# Choosing the biaxial strain in the (0001) plane that gives CoNi2Cu2 (R3m) a target density

Let us find the biaxial strain in the (0001) plane at which CoNi2Cu2 (R3m) reaches a density of 9.602 g/cm³, to within 0.010 g/cm³. We try settings one at a time, calculating each with VASP 6.6.1 at the PBEsol level. Keep in mind that results can be obtained for -1.5, -1, -0.5 and 0 % only, so those are the settings we can check.

The first run, at 0 %, gives 9.404 g/cm³. The value so far is too low. Since stretching a crystal usually lowers its density, the next setting should be -0.5 %. It gives 9.469 g/cm³. A straight line through the last two runs reaches the target at about -1.52 %. The nearest available setting is -1.5 %, and it gives 9.601 g/cm³. This meets the target of 9.602 g/cm³ within the tolerance, which took three runs in all.